**A survey of crystals of four elements for a chosen formation energy**

Our goal is a formation energy of -3.020 eV/atom, within 0.100 eV/atom, and the candidates are 8 crystals of four elements. Each is calculated separately with LDA using VASP. Before the search begins, it helps to recall the volume per atom of each candidate, which earlier calculations have already provided. These values are given in the following table.

```
candidate            volume per atom (Å³)
Ga4In2Sb3As3 (P3m1)                 26.74
Ba2ZrTaO6 (Fm-3m)                   13.77
Li2TaNbO6 (R-3)                     10.29
Li2S3N2O3 (C2)                      12.50
YSc6InN8 (Pm)                       11.49
Hf3Ru3BiAs2 (P3)                    16.77
AlGa2Ag3O6 (C2/m)                   11.24
Nb2MoCN2 (P3m1)                     10.47
```

Since earlier results for crystals of four elements show that a larger volume per atom mostly goes with a higher formation energy, the volume per atom of each candidate serves as a guide in choosing which one to try.

Taking Li2S3N2O3 first, we obtain -0.709 eV/atom. Because the last value is too high, the next candidate should have a smaller volume per atom. Li2TaNbO6, at 10.29 Å³, is chosen and yields -2.996 eV/atom. Because this result meets the target of -3.020 eV/atom within the tolerance, this crystal is the one the search was after.